# Search over share of Zn replaced by Mg for a wanted lattice parameter a of ZnSe (wurtzite)

Here the share of Zn replaced by Mg is varied until the calculated lattice parameter a of ZnSe (wurtzite) lies within 0.01 Å of 4.10 Å. All runs use PBE in GPAW 26.7.0. Calculations are limited to a fixed set of settings, namely 0, 25, 50, 75 and 100 %.

The initial run is made at 0 % and returns 4.05 Å. With the starting setting at the edge of what is available and its result below the target, the search can only proceed in one direction. It moves to 25 %, where the calculation returns 4.09 Å. This meets the target within the allowed tolerance, and the search ends with two runs in total.